We look for the pressure at which Ta2ZnO6 (C2/m) has a lattice parameter b of 3.636 Å. A deviation of up to 0.006 Å is accepted. The calculations use PBEsol in SIESTA 5.4.2. The only settings that can be computed are 0, 5, 10, 15 and 20 GPa.

At 0 GPa, the first run gives 3.766 Å.

The last value was too high. It is known that pressure usually shortens the lattice parameters. We therefore try 10 GPa. With this setting the result is 3.701 Å.

The last two runs define a straight line. That line meets the target at about 20.0 GPa. The next run is at the nearest available setting, 20 GPa, and gives 3.637 Å.

That meets the target of 3.636 Å. No further runs are needed.

The runs described above are summarized in the next table. Their order is the order in which they were made.

\begin{tabular}{lr}
\hline
pressure (GPa) & b (Å) \\
\hline
0 & 3.766 \\
10 & 3.701 \\
20 & 3.637 \\
\hline
\end{tabular}